The question is at what biaxial strain in the (010) plane the mean nearest-neighbour distance of In4Au6SnBi (C2/m) equals 2.81 Å, give or take 0.01 Å. Each run is a PBE calculation in the unnamed code. Only a fixed set of settings can be run here: -3.6, -2.4, -1.2 and 0 %.

The search begins at 0 %, with a result of 2.89 Å. So far the result is too high. We know that stretching a crystal usually moves its atoms apart. That points to -1.2 %, which gives 2.86 Å.

The linear estimate from the last two runs is about -3.2 %. The closest available setting is -3.6 %, and it gives 2.81 Å. Close enough to the target of 2.81 Å. The search ends after three runs.

The table below lists every run so far, earliest first.

| strain (%) | mean nearest-neighbour distance (Å) |
|---|---|
| 0 | 2.89 |
| -1.2 | 2.86 |
| -3.6 | 2.81 |